# Finding the pressure that gives BiClO (P4/nmm) the density we want

Suppose we want the density of BiClO (P4/nmm) to be 8.05 g/cm³, give or take 0.03 g/cm³. What pressure is needed? Calculations with PBE+D3(BJ), using SIESTA, will tell us. We are limited to a fixed set of settings here, namely 0, 2, 4, 6 and 8 GPa, so no other values can be chosen.

At 0 GPa, the first run comes out at 7.65 g/cm³. At the moment the value is too low. It helps to recall that pressure raises the density. Following this, we choose 2 GPa, and the result is 7.86 g/cm³.

Using a linear estimate based on the last two runs, the target should lie at about 3.8 GPa. We try 4 GPa, the nearest available setting, which gives 8.04 g/cm³. That is close enough to the target of 8.05 g/cm³, and we can stop.